The task is to find the biaxial strain in the (001) plane at which ZnS (zinc blende) has an in-plane stress of 1.177 GPa, to within 0.300 GPa. Calculations with PET-OMat-S, run in UPET, are used for this. For this question, the available settings are -3, -1.5, +1.5 and +3 % only.

We begin at -1.5 %, which yields -1.422 GPa. The value so far is too low. Since more stretching needs more tensile stress, the next setting is +1.5 %, which gives 1.324 GPa. The target is reached within the tolerance after two runs, and the search ends here. Interpolation between the calculated points puts exactly 1.177 GPa near +1.34 %.